### A crystal with a chosen elastic constant C44 among crystals with the cubic perovskite structure

Using rigid-ion Morse in LAMMPS, the elastic constant C44 was calculated for one candidate at a time, to find which of 11 crystals with the cubic perovskite structure reaches 156.8 GPa, within 3.0 GPa.

Earlier calculations give the following values of volume per atom for the candidates.

```
candidate  volume per atom (Å³)
BaGeO3                    12.01
BaZrO3                    14.78
SrZrO3                    14.38
CaTiO3                    11.39
MgTiO3                    11.07
SrTiO3                    12.07
BaTiO3                    12.82
CaGeO3                    10.52
SrSnO3                    13.46
CaSnO3                    12.94
BaSnO3                    14.04
```

Within crystals with the cubic perovskite structure, the volume per atom and the elastic constant C44 have mostly moved in opposite directions in earlier results: a larger volume per atom, a lower elastic constant C44. That helps decide where to look. A first calculation for BaSnO3 yields an elastic constant C44 of 97.5 GPa. Too low, so we looked for a smaller volume per atom. The choice is MgTiO3, whose volume per atom is 11.07 Å³, and the result is 111.1 GPa. The value falls short, which points to a crystal with a smaller volume per atom. Next is CaGeO3 (10.52 Å³), giving 155.6 GPa. So this is the crystal we were after, and no further candidates need checking.